Runs with PBEsol in VASP search for the biaxial strain in the (110) plane that brings the in-plane stress of CsAu (CsCl type) to −0.356 GPa, within 0.080 GPa. Runs are possible only at -2.4, -1.2, +1.2 and +2.4 %.

At −2.4 %, the first result is −0.875 GPa.

The value so far is too low. Since more stretching needs more tensile stress, the next setting is −1.2 %. It gives −0.401 GPa.

Close enough to −0.356 GPa. The search stops after two runs.